Search over strain along [010] under uniaxial stress for a set volume per atom of TiTaNbN3 (Imm2)

Goal for TiTaNbN3 (Imm2): find the strain along [010] under uniaxial stress that gives a volume per atom of 10.43 Å³, to within 0.01 Å³. Runs are done in GPAW at the PBE level. The available settings are -0.5, 0, +0.5 and +1 %, and no others can be run.

Starting at 0 %, the calculation gives 10.40 Å³. Stretching a crystal usually gives it more volume. With the value too low, that points to +1 % as the next setting. Result: 10.46 Å³. Straight-line estimate: +0.50 %. The run at +0.5 %, nearest to it, yields 10.43 Å³. Target reached, and the search ends after three runs.

The table gives every run from this search, in order of execution.

```
strain (%),volume per atom (Å³)
0,10.40
1,10.46
0.5,10.43
```